Finding the biaxial strain in the (100) plane that gives Y2TaAsO8 (Cm) a target effective electron mass

Task: find the biaxial strain in the (100) plane at which the effective electron mass of Y2TaAsO8 (Cm) reaches 1.43 mₑ, within 0.01 mₑ. Each run calculates the effective electron mass with r2SCAN in the unnamed code. Geometries were relaxed with PBE in a preceding step. Runs are possible only at -3, -2, -1 and 0 %.

Run 1 at -1 %: 1.49 mₑ. The value is too high. With only one run the direction is unknown, so the next run probes -3 % and gives 1.71 mₑ. A straight line through the last two runs reaches the target at about -0.5 %. The nearest available setting, 0 %, gives 1.43 mₑ. This is within the tolerance, so the search ends.